Which strain along [001] under uniaxial stress puts the net spin moment per atom of BaYMn2O5 (P4/mmm) at 0.805 μB, within 0.003 μB? Calculations with PBEsol in GPAW settle it. Runs are only available at -2.4, -1.2, 0, +1.2 and +2.4 %.

First run at 0 %, result 0.854 μB. That is too high, and one run doesn't tell which way to go, so I tried +1.2 %: 0.880 μB. The last two runs, joined by a straight line, put the target near −2.3 %. The closest available, −2.4 %, gives 0.798 μB. The target lies between the results at −2.4 % and 0 %, so next is −1.2 %: 0.806 μB. That meets the target of 0.805 μB within the tolerance, so no further runs are needed. For exactly 0.805 μB, interpolation gives about −1.35 %.